Search over the biaxial strain in the (0001) plane for a target band gap in AlIn3O6 (R3)

The target is a band gap of 1.849 eV ± 0.010 eV for AlIn3O6 (R3). The biaxial strain in the (0001) plane is varied and each setting is evaluated with PBEsol in the unnamed code. Calculations are available only at the following settings: -3.6, -2.4, -1.2 and 0 %.

The first run, at 0 %, gives 1.738 eV. An extreme setting was tried first. Its result was too low, which leaves only the settings on one side of it. Of these, -1.2 % is run next and gives 1.843 eV. This meets the target of 1.849 eV within tolerance, and the search stops.